## Which of the crystals that contain nickel has the required longitudinal speed of sound

The problem is to find which of 10 crystals that contain nickel has a longitudinal speed of sound of 5.64 km/s, within 0.10 km/s. The longitudinal speed of sound is calculated with r2SCAN in GPAW, for one candidate at a time. The volume per atom of each candidate is known from earlier calculations and is listed in the following table.

```
candidate,volume per atom (Å³)
HfNiGe (half-Heusler),16.434
ScNiBi (half-Heusler),19.957
NiSi2 (fluorite),13.093
HfNiSi (half-Heusler),15.910
NiO (rock salt),9.234
Li2NiH4 (I4/mmm),8.391
TiNi3 (Cu3Au type),11.420
FeNi3 (Cu3Au type),10.901
ScNiP (half-Heusler),15.076
LuNiSb (half-Heusler),20.080
```

Since earlier results for crystals that contain nickel show that a larger volume per atom mostly accompanies a lower longitudinal speed of sound, we let the volume per atom guide the choice.

1. For NiO, the first candidate, the longitudinal speed of sound is found to be 7.18 km/s.
2. The value lies above the target, which points to a crystal with a larger volume per atom. For HfNiSi, with 15.910 Å³, the result is 5.68 km/s.

This meets the requirement, and the search is complete after two runs.